The biaxial strain in the (111) plane at which CdTe (rock salt) reaches a given in-plane stress

At what biaxial strain in the (111) plane does the in-plane stress of CdTe (rock salt) come to -1.2 GPa, within 0.1 GPa? This is answered by calculations with HSE06, carried out in VASP. Within this data set, results can only be looked up at -1.5, -0.75, +0.75 and +1.5 %.

The search starts at +1.5 %, where the result is 1.2 GPa. The current value is too high, and more stretching needs more tensile stress. The search therefore moves to -0.75 %, which gives -0.6 GPa. Drawing a straight line through the last two results puts the target near -1.50 %. The closest setting that can be used is -1.5 %, and it gives -1.2 GPa. Since this falls within the tolerance, the search is complete.